To find which of 14 crystals of space group I4_1/amd comes within 0.200 eV of a band gap of 1.533 eV, I ran PBEsol in FLEUR MaX-R8.1 for one candidate at a time. The geometries come from a prior relaxation with r2SCAN.

Below is the mean atomic mass of each candidate, which is already known.

\begin{tabular}{lr}
\hline
candidate & mean atomic mass (u) \\
\hline
LiInO2 & 38.4 \\
Al2Cu & 39.2 \\
Sb & 121.8 \\
MoB & 53.4 \\
LiScO2 & 21.0 \\
LiAlO2 & 16.5 \\
SnO2 & 50.2 \\
TaMo & 138.4 \\
TiAl2 & 33.9 \\
AuCl & 116.2 \\
LiSbS2 & 48.2 \\
HfSiO4 & 45.1 \\
MgHfN2 & 57.7 \\
LiGaO2 & 27.2 \\
\hline
\end{tabular}

Earlier results for crystals of space group I4_1/amd point to a rule that holds for most of them: a higher mean atomic mass goes with a smaller band gap. The candidates were picked on that basis. HfSiO4 comes first. The calculation gives 5.325 eV. Above the target. AuCl has a higher mean atomic mass, 116.2 u, and gives 1.635 eV. So this crystal is the one that was wanted, and no further candidates need to be checked.